**Matching a required formation energy within a set of crystals of four elements**

Which of 14 crystals of four elements reaches a formation energy of -2.3063 eV/atom, within 0.1000 eV/atom, is settled by calculation. With MACE-MPA-0+D3(BJ) in MACE 0.3.16, the candidates are treated one at a time.

For each candidate, the volume per atom is already known from previous calculations, and the table below gathers them.

```
candidate    structure  volume per atom (Å³)
GaIn4SbAs4        Imm2                28.633
ZrTi2GeO8           Cm                12.143
ScZn2Ga3O8        R-3m                11.002
K2LaAlTe4         C2/m                33.445
Al2GaIn2As5         Cm                24.913
ZrSb2H2O6        P-3m1                15.072
Mg2SiGeO6           Cm                 9.703
Ga8Te2Se5S          Pm                25.696
NaScHf2O6         Amm2                13.622
Y2ZrHgO6        P2_1/c                14.705
SrCaTi2O6        Fm-3m                11.781
TiCd2SnO6           R3                12.621
Si2GeSnO8           Pm                 9.392
In6TeSe2S3          Cm                29.478
```

Within crystals of four elements, earlier results show a larger volume per atom mostly paired with a higher formation energy, and this is what guides the choice here. We begin with TiCd2SnO6 and obtain -2.0377 eV/atom. This is too high, so the next candidate should have a smaller volume per atom: ScZn2Ga3O8, with a volume per atom of 11.002 Å³. It gives -2.2490 eV/atom. This crystal satisfies the search, which ends here after two runs.